For Ga2AsP (Pmn2_1), we look for the biaxial strain in the (001) plane that brings the maximum zone-centre phonon frequency without LO shift to 353.55 cm⁻¹, allowing a deviation of 1.00 cm⁻¹, and we do so by running PBEsol calculations in the unnamed code. In answering this, we are restricted to the settings at which a run can be made, namely -2, -1, 0, +1 and +2 %.

Our first run is made at 0 % and returns 364.68 cm⁻¹.

The value is above the target, but from one run alone we cannot tell in which direction to go. A second run at +2 % gives 353.08 cm⁻¹. Since this is within the tolerance of the target, the search ends at this point.